The question was which of 10 films that contain arsenic has an electron affinity of 3.89 eV, within 0.03 eV. The electron affinity was calculated with PBEsol+D3(BJ) in SIESTA 5.4.2, for one candidate at a time. Structural relaxation had been carried out beforehand with PBE. For each candidate the band gap was known beforehand from earlier calculations, as shown in the following table.

```
candidate           crystal structure    film  band gap (eV)
B2SbAs(11-20)                    P3m1   3.6 Å            1.0
In5As2P3(11-20)                   R3m   8.6 Å            1.1
Al3GaAs3P(010)                     Cm   6.0 Å            0.3
AlAs(110)                 zinc blende   4.1 Å            2.0
Ga3Sb2As(010)                    Imm2  19.3 Å            0.2
MgSnAs2(110)                    I-42d   8.7 Å            0.9
GaIn2SbAs2(010)                  Imm2  13.1 Å            0.5
GaInAsP(11-20)                    R3m  12.4 Å            1.0
AlInAs2(11-20)                    R3m   8.4 Å            1.3
Al3Ga2Sb4As(11-20)                R3m   4.3 Å            1.4
```

Among films that contain arsenic, earlier results indicate that the electron affinity is mostly smaller where the band gap is larger. This served as a guide in the search.

A value of 3.58 eV was obtained for Al3Ga2Sb4As(11-20), the first candidate.

Too low, so the search moved to a smaller band gap, choosing B2SbAs(11-20) at 1.0 eV. It gave 4.21 eV.

The last two results, joined by a straight line, reach the target at a band gap of about 1.2 eV. The candidate nearest to this, In5As2P3(11-20) (1.1 eV), gave 3.89 eV.

With this value the target of 3.89 eV is reached within the tolerance, and this crystal was taken as the answer after three runs.